I wanted to find, among 11 crystals that contain cadmium, one with an effective hole mass of 1.14 mₑ give or take 0.01 mₑ. Each candidate was calculated in turn with r2SCAN in GPAW 26.7.0.

Here is the minimum direct gap for each candidate, taken from earlier calculations:

```
candidate    structure  minimum direct gap (eV)
CdPbTe2            R3m                    1.663
ZnCd5Se5S           Cm                    1.136
ZnGa4CdSe8          C2                    1.952
Zn3CdSe3S          R3m                    1.677
ZnCdTe2             Cm                    1.376
Mg2ZnCdSeS3         Cm                    2.602
HfCdMoO6          P312                    2.686
MgZn4CdO6           Cm                    1.109
ZnCdO2           P-4m2                    0.341
Cd5Se2S3            Cm                    1.233
CdS             P6_3mc                    1.560
```

Earlier results for crystals that contain cadmium suggest that the effective hole mass is mostly larger when the minimum direct gap is larger. That guided my choice.

The first run, on CdS, gives 0.37 mₑ. To bring the value up, Mg2ZnCdSeS3 is chosen for its larger minimum direct gap (2.602 eV). Result: 0.56 mₑ. The value is too low, so HfCdMoO6 is tried next for its larger minimum direct gap of 2.686 eV. It gives 1.14 mₑ. This crystal is the one I was searching for.